The task: among 16 crystals that contain tin, find a crystal with a maximum atomic spin moment of 3.337 μB, within 0.200 μB. CP2K with LDA calculates one candidate after another.

The following table collects the mean nearest-neighbour distance of the candidates, as earlier calculations give it.

\begin{tabular}{lrr}
\hline
candidate & structure & mean nearest-neighbour distance (Å) \\
\hline
CuSnO3 & R-3 & 2.0223 \\
AlCuSnO4 & Imma & 1.9460 \\
MnNi2Sn & Heusler & 2.5530 \\
CaMnSn & P4/nmm & 2.8625 \\
CrSnTe3 & R-3 & 2.7223 \\
AlInCu2Sn2O8 & C2/m & 1.9784 \\
MnCoSn & P6\_3/mmc & 2.5122 \\
ZrMn2SnO6 & R3 & 2.0331 \\
Ti2Si3Sn2C3 & R3m & 2.0686 \\
InCuSn2O6 & Amm2 & 1.9818 \\
FeSn & P6/mmm & 2.6021 \\
Co3Sn2S2 & R-3m & 2.2661 \\
TiCo2Sn & Heusler & 2.5748 \\
VSnS4 & P-3m1 & 2.4431 \\
InCuSnO4 & Imma & 2.0450 \\
Fe2CoSn3 & Cmmm & 2.5525 \\
\hline
\end{tabular}

To choose among the candidates, the search uses what earlier results show for crystals that contain tin, namely that a larger mean nearest-neighbour distance mostly comes with a larger maximum atomic spin moment.

1. A first calculation for CuSnO3 yields 0.606 μB.
2. The value falls short, so the search moves to a larger mean nearest-neighbour distance. Fe2CoSn3, at 2.5525 Å, returns 1.629 μB.
3. This is too low, so the next candidate has a larger mean nearest-neighbour distance: CaMnSn, with 2.8625 Å. It gives 3.861 μB.
4. The last two points, on a straight line, place the target near a mean nearest-neighbour distance of 2.7897 Å. We choose CrSnTe3, whose mean nearest-neighbour distance of 2.7223 Å comes closest, and obtain 3.419 μB.

That matches the target of 3.337 μB, and the search stops after four runs.